The question was which of 12 films with (110) faces had an electron affinity of 2.80 eV, within 0.10 eV. The electron affinity was calculated for one candidate at a time with PBE in Quantum ESPRESSO. Values of band gap from earlier calculations were available for all candidates and are given below.

```
candidate     crystal structure                    film  band gap (eV)
CsCl(110)             rock salt                   7.5 Å            3.9
BeS(110)            zinc blende                  15.5 Å            2.8
BP(110)             zinc blende                   8.0 Å            0.6
PbTe(110)             rock salt                  18.6 Å            0.8
CaSeO3(110)                Pnma                   7.8 Å            4.1
AlAs(110)           zinc blende                  10.1 Å            0.8
GaSb(110)           zinc blende                  13.2 Å            0.4
AgPS3(110)                 C2/m                  17.0 Å            1.4
KI(110)               CsCl type                   9.2 Å            3.0
Al3As2P(110)                  –  12 Å, P at the surface            1.0
SnS2(110)                 I-42d                  10.8 Å            1.5
CsI(110)              rock salt                  16.7 Å            3.4
```

The choice of candidates followed earlier results for films with (110) faces, in which a larger band gap mostly came with a smaller electron affinity. The search began with CsI(110), which gave 1.69 eV. To raise the value, BeS(110) was calculated next, its band gap being 2.8 eV and thus smaller. The result was 3.69 eV. Drawing a straight line through the previous two results pointed to a band gap of about 3.1 eV. Among those left, KI(110) (3.0 eV) was closest. Its result was 2.01 eV. The search stopped at this point. Its guiding rule, applied to the results obtained so far, pointed to a band gap between 2.8 eV and 3.0 eV. No untried candidate had a band gap in that interval. The nearest value found was 2.01 eV, for KI(110).